## Protocol: finding a chosen minimum direct gap within a set of crystals that contain scandium

Which of 11 crystals that contain scandium has a minimum direct gap of 0.59 eV, within 0.08 eV? The minimum direct gap is calculated for one candidate at a time with mBEEF in VASP.

For each candidate, the table lists the volume per atom obtained in earlier calculations.

```
candidate	volume per atom (Å³)
ScVO4 (I4_1/a)	10.6
ScAlIn2N4 (P2/m)	11.3
ScPdP (half-Heusler)	17.8
YScIn2N4 (P2/m)	12.8
ScPdAs (half-Heusler)	18.8
ScIn3N4 (P-43m)	15.4
LaScSe3 (Pnma)	26.3
YScIn2N4 (R3m)	12.9
LaYSc2O6 (P4/mmm)	13.1
MgSc2HfO6 (R3)	11.6
LuScIn2N4 (P2/m)	12.6
```

Among crystals that contain scandium, a larger volume per atom has mostly gone together with a smaller minimum direct gap in earlier results. The search uses this as a guide. ScIn3N4 is calculated first, and its minimum direct gap is 1.43 eV. The value is too high. We move to a larger volume per atom and take ScPdAs (18.8 Å³), which gives 0.62 eV. With this the search is complete. This crystal meets the target of 0.59 eV within the tolerance.